Finding the share of As replaced by Sb at which GaAs (wurtzite) reaches a target lattice parameter c

Target: a lattice parameter c of 7.124 Å for GaAs (wurtzite), with a tolerance of 0.030 Å. We vary the share of As replaced by Sb and calculate each case with r2SCAN in the unnamed plane-wave code. The available runs are at 0, 25, 50, 75 and 100 % only.

The first run, at 50 %, gives 6.863 Å. That is too low. One run does not tell us which way to go, so we try 25 % next and get 6.730 Å. Drawing a line through the last two points puts the target near 99 %. We take 100 %, the closest option, and get 7.130 Å. This is close enough to 7.124 Å, within the tolerance. The search ends after three runs.